**Al2GaP3 (P3m1): setting the volume per atom by biaxial strain in the (11-20) plane**

Search log for Al2GaP3 (P3m1): which biaxial strain in the (11-20) plane gives a volume per atom of 19.936 Å³, with a tolerance of 0.020 Å³? Each point is a PBEsol calculation in VASP. Available settings for the runs: -1.5, -1, -0.5 and 0 %, and no others.

Starting point 0 % yields 20.349 Å³.

Current result is too high, and stretching a crystal usually gives it more volume. That points to −1 %, which comes out at 20.074 Å³.

The target should fall at about −1.50 %, going by a straight line through the last two runs. −1.5 % is the nearest available choice and gives 19.940 Å³.

Close enough to 19.936 Å³. Done after three runs.